For Te (P3_121), the strain along [1-100] under uniaxial stress is varied until the transverse strain is 0.60 % within 0.05 %. All runs use PBE+D3(BJ) in VASP 6.6.1. Runs are possible only at the following settings: -2, -1, +1 and +2 %.

Starting at +1 % gives −0.26 %. So far the result is too low, and because a crystal that is stretched in one direction usually shrinks across it, the search moves to −1 %: 0.28 %. A straight line through the last two runs reaches the target at about −2.2 %. The nearest available setting, −2 %, gives 0.57 %. This is within the tolerance. The search is complete after three runs.